This search targets a lattice parameter c of 3.35 Å (within 0.07 Å) for Pd2Ge (P-62m) by varying the share of Pd replaced by Ni. All runs use MACE-MPA-0 in MACE 0.3.16. The settings available to me were 0, 33.3, 50, 83.3 and 100 %, and I have no results in between.

At 50 %, the first calculation yields 3.01 Å. This is too low, and a single run does not show which direction to take, so I run a second calculation at 100 %. It gives 2.80 Å.

The last step went in the wrong direction, so I turn to 33.3 %, on the other side. This gives 3.21 Å. A straight line through the last two runs reaches the target at about 11 %. The nearest available setting is 0 %, which gives 3.55 Å. The search ended without a match. Between the adjacent settings 0 % and 33.3 %, the result passes through 3.35 Å, but neither run falls within the tolerance. Of the two, 33.3 % comes closest with 3.21 Å. Interpolating linearly, I estimate that the target corresponds to about 20 %.